We look among 15 crystals of space group P3m1 for one whose maximum zone-centre phonon frequency without LO shift equals 348.5 cm⁻¹ to within 20.0 cm⁻¹. Each candidate in turn receives a PET-OMat-S calculation in UPET. The table below lists the mean nearest-neighbour distance for every candidate, taken from earlier calculations.

```
candidate,mean nearest-neighbour distance (Å)
CoNiRu,2.516
MgCdSn2O4,2.146
CdCu3O4,1.989
ZnCuSeS,2.326
AlInB2N4,1.702
Zn5Hg3Te8,2.713
Fe3CoPd2,2.548
ZrTi2CN2,2.176
Al6Pt3Rh,2.526
CoNi2PtSi2,2.379
TiAlMo,2.800
FeNiPt2,2.556
In3AsPN,2.401
InCoNi,2.569
Mg5HgS6,2.478
```

The choice of the next candidate follows a trend seen in earlier results for crystals of space group P3m1: a larger mean nearest-neighbour distance mostly comes with a lower maximum zone-centre phonon frequency without LO shift. We begin with Mg5HgS6, which gives 381.4 cm⁻¹. The value lies above the target. We therefore choose Al6Pt3Rh, with a larger mean nearest-neighbour distance of 2.526 Å, and obtain 349.4 cm⁻¹. This is the crystal the search looks for, and the search ends after two runs.